### Screening crystals of three elements by Debye temperature

Target: a Debye temperature of 361 K, within 20 K. The candidates are 11 crystals of three elements. Their Debye temperature is calculated one by one with PBE in SIESTA.

Each candidate already has a calculated mean nearest-neighbour distance. The values are as follows.

| candidate | mean nearest-neighbour distance (Å) |
|---|---|
| TiTaRu2 (Heusler) | 2.71 |
| Li2NiH4 (I4/mmm) | 1.69 |
| Al4RhIr3 (Im-3m) | 2.61 |
| Sc3GeSn (Pm-3m) | 2.72 |
| Sc3SnC (Pm-3m) | 2.46 |
| CoPtSi (half-Heusler) | 2.39 |
| Ti2ZnSn (Pmmm) | 2.81 |
| Al2AsP (R3m) | 2.42 |
| Si4SnC5 (I-4m2) | 1.94 |
| NbAlO4 (Cmmm) | 1.96 |
| CdPbAs2 (P-4m2) | 2.69 |

Earlier results for crystals of three elements show a trend. Those with a larger mean nearest-neighbour distance mostly have a lower Debye temperature. This guides the choice. The rule applies only to crystals of three elements.

First candidate: TiTaRu2. The calculation gives 339 K. That is too low. The next candidate has a smaller mean nearest-neighbour distance. It is CdPbAs2, with a mean nearest-neighbour distance of 2.69 Å. It gives 171 K. Against the rule of thumb, CdPbAs2 moved the value away from the target. The mean nearest-neighbour distance does not settle everything. The search carries on. We are below the target and move to CoPtSi, whose mean nearest-neighbour distance of 2.39 Å is smaller. This gives 346 K. This is the crystal sought. The search is complete.